The aim is to find the strain along [0001] under uniaxial stress at which the volume per atom of CuS (P6_3/mmc) reaches 18.24 Å³, within 0.03 Å³. Calculations with revPBE in SIESTA 5.4.2 are used. Only the settings 0, +1.2, +2.4 and +3.6 % are accessible to the calculations.

The first run, at 0 %, gives 17.90 Å³. The value so far is too low. Since stretching a crystal usually gives it more volume, the next setting is +1.2 %, which gives 18.06 Å³. The last two runs, joined by a straight line, point to about +2.5 %. The nearest setting, +2.4 %, gives 18.23 Å³. This satisfies the target within tolerance, and the search ends.

The runs, listed in the order in which they were made:

| strain (%) | volume per atom (Å³) |
|---|---|
| 0 | 17.90 |
| 1.2 | 18.06 |
| 2.4 | 18.23 |